We want the band gap of RbIO4 (F-43m) at 1.710 eV, within 0.020 eV, and need the pressure that gets us there. Method: PBEsol, program: Quantum ESPRESSO 7.5. Structures come from an earlier relaxation with PBE. The available settings are limited to 0, 1.5, 3 and 6 GPa, and the answer must be sought among these.

At 0 GPa the first run comes out at 2.028 eV. Since the first run already used an extreme setting and its value was too high, the search can only move one way. 3 GPa is next and gives 1.700 eV. That matches 1.710 eV within the tolerance. Search finished.